### Strain along [0001] under uniaxial stress needed for a given mean nearest-neighbour distance in GaAlP2 (P3m1)

This search looks for the strain along [0001] under uniaxial stress at which the mean nearest-neighbour distance of GaAlP2 (P3m1) comes to 2.3847 Å, to within 0.0010 Å. PBE calculations, run in ABINIT 10.8.3. Runs are possible only at -2, -1, 0, +1 and +2 %.

Starting at 0 %: 2.3828 Å. Current result: too low. Because stretching a crystal usually moves its atoms apart, +2 % is the setting to try next. The run gives 2.3876 Å. Straight-line estimate: +0.8 %. Next run at +1 %, the nearest available, returns 2.3852 Å. This result is close enough to 2.3847 Å, and the search ends.